### Choosing among crystals of space group Cmmm by formation energy

The task is to find, among 11 crystals of space group Cmmm, a crystal whose formation energy is -0.4910 eV/atom. A deviation of 0.1000 eV/atom is allowed. The calculations use PBE in Quantum ESPRESSO, one crystal after another. The table lists the volume per atom for each candidate. These values come from earlier calculations.

| candidate | volume per atom (Å³) |
|---|---|
| HfMo | 18.4 |
| Cr3MoO8 | 10.2 |
| CrCdO2 | 12.8 |
| TaWO4 | 11.7 |
| NbW | 16.9 |
| YFe2ReSi2 | 15.0 |
| La3NbO7 | 15.6 |
| Zr3HfC4 | 12.9 |
| TiTaAl6 | 15.9 |
| Hf3TiO8 | 10.6 |
| La2LuAl3O9 | 10.7 |

For crystals of space group Cmmm, earlier results link the two properties: a larger volume per atom mostly comes with a higher formation energy. This tells us which candidate to try. The search begins with TaWO4, which gives -2.1634 eV/atom. This is too low. So we pick a crystal with a larger volume per atom: YFe2ReSi2, with 15.0 Å³. It gives -0.4458 eV/atom. This matches the target of -0.4910 eV/atom, so this crystal is the answer.